I want to find the share of O replaced by N at which MgZnO2 (P3m1) has a lattice parameter c of 5.1112 Å, to within 0.0020 Å. The runs use r2SCAN in the unnamed code. The calculations can be set up at 0, 2.78, 5.56 and 8.33 %, and at no other settings.

The run at 8.33 % comes out at 5.0791 Å.

Only one direction is open now. The first run used the setting at the edge of the range and fell short, so the next run uses 2.78 %. Its result is 5.1123 Å.

This meets the target of 5.1112 Å within the tolerance, which ends the search.